## Determination of the biaxial strain in the plane normal to [111] at which Cu3N (Pm-3m) attains a specified pressure

The biaxial strain in the plane normal to [111] at which the pressure of Cu3N (Pm-3m) reaches 1.5 GPa, within 0.1 GPa, is sought. It is determined by calculations with LDA in the unnamed plane-wave code. Only the settings -2.5, -2, -1.5, -1 and −0.5 % can be used for runs.

At −1 %, a value of 0.7 GPa is obtained. So far the value is too low. It is known that stretching a crystal lowers the pressure in it, and the search is therefore moved to −1.5 %, where 1.1 GPa results.

The last two runs, joined by a straight line, put the target at roughly −2.00 %. The run is made at −2 %, the nearest available setting, and gives 1.5 GPa. With this result inside the tolerance, the search is complete after three runs.